**Memo: biaxial strain in the (0001) plane needed to reach a target in-plane stress for SiGe3 (P3m1)**

The task is to locate the biaxial strain in the (0001) plane at which SiGe3 (P3m1) reaches an in-plane stress of 1.2 GPa, with a tolerance of 0.3 GPa. Calculations were done with PBEsol in GPAW. Only the following settings can be checked: -1.5, -0.75, +0.75 and +1.5 %.

First, at +1.5 %: 2.5 GPa. The value so far is too high. Since more stretching needs more tensile stress, the next run moves to -0.75 %, which gives -1.4 GPa. On a linear estimate the target lies at about +0.75 %. Running at the nearest available setting, +0.75 %, yields 1.3 GPa. That is within tolerance of the target, so the search stops here.